Calculations with PBE0 in VASP were run on one candidate at a time to find which of 10 crystals of space group C2 had a band gap of 5.885 eV, within 0.200 eV. Structural relaxation had been done earlier with PBEsol, and those structures were used as input.

Values of mean atomic mass, available in advance for all candidates, are listed here.

```json
[
  {"candidate": "SiO2", "mean atomic mass (u)": 20.03},
  {"candidate": "TiGe2O6", "mean atomic mass (u)": 32.12},
  {"candidate": "SiGe2S6", "mean atomic mass (u)": 40.63},
  {"candidate": "Sc2Cu2SeS3", "mean atomic mass (u)": 49.02},
  {"candidate": "Si2GeO6", "mean atomic mass (u)": 24.98},
  {"candidate": "BaSrC4S4N4", "mean atomic mass (u)": 32.66},
  {"candidate": "LaScSi2O7", "mean atomic mass (u)": 32.00},
  {"candidate": "NaLi4ReO6", "mean atomic mass (u)": 27.75},
  {"candidate": "Al6Sb2AsP3", "mean atomic mass (u)": 47.77},
  {"candidate": "LaYAg2W4O16", "mean atomic mass (u)": 59.79}
]
```

The choice was guided by earlier results for crystals of space group C2: in most of them, a higher mean atomic mass came with a smaller band gap. The search began with Al6Sb2AsP3, whose band gap came out as 2.273 eV. The value was too low. The search moved to a lower mean atomic mass with NaLi4ReO6 (27.75 u), which gave 4.202 eV. To bring the value up toward the target, SiO2 was taken next for its lower mean atomic mass of 20.03 u. The result was 8.299 eV. The last two results, joined by a straight line, suggested a mean atomic mass of about 24.58 u. The next run was therefore for Si2GeO6, at 24.98 u, and gave 7.251 eV. Outcome of the search: no match. Following the results and the rule used to choose candidates, the mean atomic mass of the wanted crystal was expected to lie between 24.98 u and 27.75 u. No untried candidate was in that window. The closest value, 7.251 eV, came from Si2GeO6.